# Target bulk modulus in crystals that contain silicon

Which of 12 crystals that contain silicon has a bulk modulus of 29.6 GPa within 4.0 GPa? Candidates calculated in turn with MACE-MPA-0 using MACE. Volume per atom for each candidate, from earlier calculations:

| candidate | structure | volume per atom (Å³) |
|---|---|---|
| TiNbSiGeO8 | I-4m2 | 10.9 |
| MnMo2Si | Heusler | 13.4 |
| TiWMoSi3 | Amm2 | 14.2 |
| Zr2NbSiC4 | P3m1 | 14.6 |
| CoNi4Si10 | C2/m | 13.3 |
| HfSi2GeO8 | Pm | 9.5 |
| Ti3Cd2Ni3Si | Amm2 | 14.9 |
| PtIr3Si3Ge | Pm | 15.0 |
| Pt6SiGe2 | P-62m | 15.4 |
| TaWSi2Ge2 | Cm | 14.9 |
| Cs4Na3LiSi2O8 | P1 | 18.6 |
| HfPt7Si8 | Pm | 15.7 |

Guide for the search: in earlier results for crystals that contain silicon, bulk modulus mostly falls as volume per atom rises, a larger volume per atom going with a lower bulk modulus.

First candidate: TaWSi2Ge2. Bulk modulus: 189.6 GPa. Above target, so larger volume per atom next: Cs4Na3LiSi2O8, volume per atom 18.6 Å³, gives 28.9 GPa. Accepted as the crystal looked for. Total: two runs.